For InSb (zinc blende), the question is what thickness of a film with (110) faces gives a minimum direct gap of 0.70 eV, within 0.02 eV. Runs at different settings were calculated in VASP with PBE. Only a fixed set of settings is available for the runs, namely 7, 9.4, 11.7 and 14.1 Å.

The value at 7 Å, the first setting tried, is 0.78 eV. Since the first result was too high and it came from the setting at the very end of the range, the search had to move in the only direction left. This led to 11.7 Å, which gave 0.50 eV.

The results at 7 Å and 11.7 Å are on either side of the target. The next run is therefore at 9.4 Å, between them, and gives 0.70 eV. The result is within the tolerance, so the search is complete after three runs.